Elastic constant C12 of HfO2 (P4_2/nmc) as a function of pressure

At which pressure does the elastic constant C12 of HfO2 (P4_2/nmc) reach 260 GPa, within 1 GPa? Calculations with r2SCAN in VASP 6.6.1 answer this. We can run the calculation at 0, 2.5, 5 and 7.5 GPa only.

Start at 5 GPa. The result is 271 GPa.

The value is above the target. The direction is not yet known. A second run at 2.5 GPa gives 260 GPa.

This meets the target 260 GPa. No further runs are needed.